Among 12 crystals of three elements, one with a minimum direct gap of 4.121 eV, within 0.200 eV, is wanted. Calculations with PBE in GPAW 26.7.0 treat one candidate at a time. Earlier calculations give the volume per atom of every candidate. These values are collected in the following table.

```
candidate	structure	volume per atom (Å³)
Cd4Te3Se	P-4m2	34.3
Zn2P2O7	C2/m	11.3
AgSbF4	R-3m	15.8
Cs4P3Br3	Cm	53.1
HfTiC2	R3m	14.7
K4HgP2	R-3m	36.4
BAsO4	I-4	12.0
InAlN2	I-42d	13.0
Ga2CdSe4	I-4	27.0
MgPb2Se3	P-3m1	26.9
Mg3Te2Se	C222	28.1
LuTaO4	P2/c	12.8
```

Among crystals of three elements, a larger volume per atom has in earlier results mostly gone together with a smaller minimum direct gap. The search draws on this tendency.

The first candidate is Ga2CdSe4. Its minimum direct gap comes out as 1.351 eV. The next candidate, Zn2P2O7, has a smaller volume per atom of 11.3 Å³, since the last result was too low. It gives 4.081 eV. With this result the target is met within the tolerance. This crystal is the answer, and the search took two runs.